Which of 8 crystals that contain gallium has a band gap of 0.42 eV, within 0.03 eV? The band gap is calculated with vdW-DF-cx in SIESTA 5.4.2, one candidate at a time. Before these calculations, the structures were relaxed with a different method, r2SCAN+D3(BJ).

The table below lists the candidates with their mean atomic mass, which is already known.

```
candidate    structure  mean atomic mass (u)
Ga6In2Se5S3       P3m1                 71.19
Ga2TeSe           P3m1                 86.50
Ga4Te3Se          P3m1                 92.58
GaSe               R3m                 74.35
GaB7N8            Imm2                 16.09
Ga3InS4           P3m1                 56.53
NbGaTe2Se2       P-6m2                 95.96
GaInS2          P6_3mc                 62.17
```

Earlier calculations on crystals that contain gallium show that the band gap mostly decreases as the mean atomic mass increases. This rule, which we apply only to crystals that contain gallium, guides the choice.

A calculation for Ga6In2Se5S3 comes first and yields 0.78 eV. This is too high, so we turn to a crystal with a higher mean atomic mass: Ga4Te3Se, with 92.58 u. It gives 0.43 eV. That matches the target of 0.42 eV, and the search is complete.